Reaching a target mean nearest-neighbour distance for GaSb (zinc blende) by varying the biaxial strain in the (111) plane

We look for the biaxial strain in the (111) plane that brings the mean nearest-neighbour distance of GaSb (zinc blende) to 2.652 Å, with a tolerance of 0.001 Å. The calculations use PBEsol as implemented in VASP. The choice is restricted to the settings -1.2, 0, +1.2 and +2.4 %, since runs are possible at these values only.

A first calculation at 0 % yields 2.647 Å. It is well established that stretching a crystal usually moves its atoms apart. With the current value too low, the sensible next choice is +2.4 %, and it yields 2.652 Å. This meets the tolerance, and the search ends here, having taken two runs in total.